## Screening crystals that contain lead by minimum direct gap

The goal here is to find, among 15 crystals that contain lead, a crystal with a minimum direct gap of 1.1 eV, within 0.1 eV. Each candidate is calculated separately with r2SCAN in VASP 6.6.1. The crystal structures were relaxed beforehand with PBEsol, a different method from the one used for these calculations.

Before the search begins, the mean atomic mass is known for every candidate. The table lists these values.

| candidate | structure | mean atomic mass (u) |
|---|---|---|
| ZrPb4O6 | R-3c | 92 |
| NbGaPb2O6 | Amm2 | 67 |
| InPb2SbO6 | P4/mmm | 75 |
| Cd3PbS4 | R3m | 84 |
| Pb4TeSe2S | Pmm2 | 143 |
| ZnPb4Te3S2 | C2/m | 134 |
| Pb2TeSe | P-4m2 | 155 |
| Ti2SnPb3O9 | Cmm2 | 65 |
| Pb5Se2S3 | R-3m | 129 |
| SnPbBi2O6 | R32 | 84 |
| Pb2TeSe | R-3m | 155 |
| Rb2CdPbCl6 | P4/mmm | 70 |
| CdPbTeSe | P3m1 | 132 |
| CsLiPb2Br6 | P4/mmm | 103 |
| SrTi2PbO6 | Pmm2 | 49 |

In earlier results for crystals that contain lead, the mean atomic mass and the minimum direct gap mostly move in opposite directions, so a higher mean atomic mass points to a smaller minimum direct gap. This guides the choice.

1. The first candidate is CsLiPb2Br6, with a minimum direct gap of 2.0 eV.
2. Since the result is above the target, we look for a higher mean atomic mass. ZnPb4Te3S2, at 134 u, gives 1.1 eV.

Since this is close enough to 1.1 eV, we have found the crystal and stop here after two runs.